## PtSe2 (CdI2 type): finding the strain along [1-100] under uniaxial stress that gives a chosen uniaxial stress

We seek the strain along [1-100] under uniaxial stress at which the uniaxial stress of PtSe2 (CdI2 type) comes to 2.8 GPa, within 0.3 GPa. Each run is a calculation with LDA in SIESTA 5.4.2. The available runs are limited to -2.4, -1.2, +1.2 and +2.4 %.

Starting at -2.4 %, we obtain -2.7 GPa. The current value is too low. Since more stretching needs more tensile stress, the setting should move accordingly. The next run uses +1.2 %. Its value is 1.4 GPa. A straight line through the last two runs reaches the target at about +2.4 %. The nearest available setting is +2.4 %, and it gives 2.9 GPa. This meets the target of 2.8 GPa. The setting is +2.4 %, with a value of 2.9 GPa, found after three runs.